Setting the maximum zone-centre phonon frequency without LO shift of LaB6 (Pm-3m) through the pressure

We want to know at which pressure the maximum zone-centre phonon frequency without LO shift of LaB6 (Pm-3m) comes to 1307.43 cm⁻¹, give or take 4.00 cm⁻¹. The calculations were done with r2SCAN in VASP 6.6.1. I should say that runs are possible at 0, 2, 4, 6 and 8 GPa and at nothing in between.

Starting at 0 GPa, the result was 1265.98 cm⁻¹.

The first run was at one end of the available settings, and its result came out too low. That leaves only the settings on one side, so the next run used 4 GPa, which gives 1305.08 cm⁻¹.

This result is close enough to 1307.43 cm⁻¹, so no further runs are needed. The search took two runs in total.